Calculations with revTPSS in VASP are used to determine the biaxial strain in the (001) plane at which SnO2 (rutile) attains a volume per atom of 12.32 Å³, to within 0.02 Å³. The search is confined to the settings -3, -2, -1 and 0 %, since these are the only ones at which a run can be made.

We begin at 0 %, where the calculation gives 12.48 Å³. It is known that stretching a crystal usually gives it more volume. With the current value too high, this fixes the side on which the search must continue, and the run with -1 % returned 12.33 Å³. With this value inside the tolerance, the search comes to an end.